The question is which of 9 crystals that contain magnesium has a maximum atomic spin moment of 4.487 μB, within 0.100 μB. The maximum atomic spin moment is calculated with LDA in CP2K, one candidate at a time. The structures used here were relaxed beforehand with PBEsol. Below is the density of states near the Fermi level of each candidate, taken from earlier calculations.

| candidate | structure | DOS within 0.2 eV of the Fermi level (states/eV per atom) |
|---|---|---|
| MgMnO2 | P4/mmm | 0.291 |
| MgCoO2 | P4/mmm | 0.724 |
| MgMnGe | P4/nmm | 0.525 |
| MgFe2O3 | I4/mmm | 0.329 |
| Mg3V2As3 | R32 | 0.477 |
| MgMnGe2N4 | Cm | 0.149 |
| MgCuGeSnO6 | R3 | 0.405 |
| MgFeO2 | P4/mmm | 0.417 |
| Mg4VN4 | P-43m | 0.337 |

In earlier results for crystals that contain magnesium, the maximum atomic spin moment was mostly smaller where the density of states near the Fermi level was higher. I took this as the guide for the search. MgCuGeSnO6 comes first. The calculation gives 0.614 μB. Below the target. MgMnO2 has a lower density of states near the Fermi level, 0.291 states/eV per atom, and gives 3.268 μB. Since the value is too low, the next choice is MgMnGe2N4, whose density of states near the Fermi level is lower at 0.149 states/eV per atom. The result is 4.507 μB. This is the crystal I was looking for, so the search ends here.